# TiNbV2O8 (P2/m): pressure for a specified lattice parameter c

For TiNbV2O8 (P2/m), the pressure giving a lattice parameter c of 9.2663 Å, within 0.0040 Å, is located through SevenNet-l3i5 calculations in SevenNet. Only the following settings are available for runs: 0, 2.5, 5 and 7.5 GPa.

The first run, at 0 GPa, gives 9.3633 Å. The value is too high. Since pressure usually shortens the lattice parameters, the next run uses 5 GPa, which gives 9.2788 Å. The step moved toward the target but fell short, so 7.5 GPa is next: 9.2683 Å. That meets the target within the tolerance. The search stops here after three runs.